For Zn2SiSnO6 (R3), we ask which biaxial strain in the (0001) plane gives a density of 6.19 g/cm³, with a tolerance of 0.02 g/cm³, and answer it with rigid-ion Morse runs in LAMMPS. Runs can be performed at -1.2, 0, +1.2 and +2.4 %, but not at any intermediate setting.

Our first run is at 0 % and gives 6.13 g/cm³.

The value we have is too low, and stretching a crystal usually lowers its density. This places the next run at -1.2 %, which returns 6.23 g/cm³. No available setting meets the tolerance. The neighbours -1.2 % and 0 % bracket the target of 6.19 g/cm³, and -1.2 % comes closest at 6.23 g/cm³. Linear interpolation puts the target near -0.7 %.